## Finding the biaxial strain in the (11-20) plane that gives Mg3SeS2 (P-3m1) a chosen density

At which biaxial strain in the (11-20) plane does the density of Mg3SeS2 (P-3m1) equal 3.455 g/cm³, within 0.010 g/cm³? Calculations with LDA in VASP 6.6.1 settle it. Only -2, -1, 0, +1 and +2 % can be used. Other settings are not available for runs.

The first run is at 0 %. It gives 3.359 g/cm³. The value so far is too low. It is known that stretching a crystal usually lowers its density. The next setting is therefore -1 %. It gives 3.407 g/cm³. The last two runs suggest, on a straight line, a setting of about -2.0 %. The nearest available one is -2 %. At -2 %, the value is 3.455 g/cm³. The target is met. The search ends here, after three runs.